## On the share of Si replaced by Sb required for a prescribed distance to the site's neighbours of Ti2WMoSi4 (Pmm2)

For Ti2WMoSi4 (Pmm2), the share of Si replaced by Sb is sought at which the distance to the site's neighbours comes to 2.888 Å, with a tolerance of 0.003 Å. The runs are PBE calculations performed in VASP. The set of settings at which runs are possible is limited to 0, 6.25, 12.5 and 25 %.

A first calculation at 6.25 % gives 2.878 Å.

As the result is too low and its dependence on the setting is not yet known, a second run follows at 12.5 %, which yields 2.894 Å. Between 6.25 % and 12.5 %, two neighbouring settings, the result passes through the target value of 2.888 Å, yet neither setting gives a result within the tolerance. 12.5 % is the closer of the two, with 2.894 Å. By linear interpolation, the target would be reached at about 10.2 %.